## Finding a crystal with a given minimum direct gap among crystals that contain gallium

The aim is to find which of 8 crystals that contain gallium has a minimum direct gap of 5.9 eV, within 0.1 eV. The minimum direct gap is calculated with GLLB-SC in GPAW, one candidate at a time. The geometries of the crystals come from an earlier relaxation with PBE. The table below gives the known mean atomic mass of every candidate.

```
candidate  structure  mean atomic mass (u)
GaInO3      P6_3/mmc                 46.51
AlGa2As2P       Imm2                 57.87
GaAlP2         P-4m2                 39.66
Ga2CdTe4         I-4                108.89
Sc2GaN3         C2/m                 33.61
YGaH2O4           Pm                 28.08
GaInAsP           Cm                 72.61
GaIn2AsP2       Imm2                 72.71
```

Among crystals that contain gallium, a higher mean atomic mass has mostly gone together with a smaller minimum direct gap in earlier results, and the search uses this as a guide.

For GaIn2AsP2, the first candidate, the result is 0.9 eV. As the result falls short of the target, we turn to a crystal with a lower mean atomic mass, namely YGaH2O4 (28.08 u), which yields 5.9 eV. That value is close enough to the target of 5.9 eV, so this crystal is the one sought.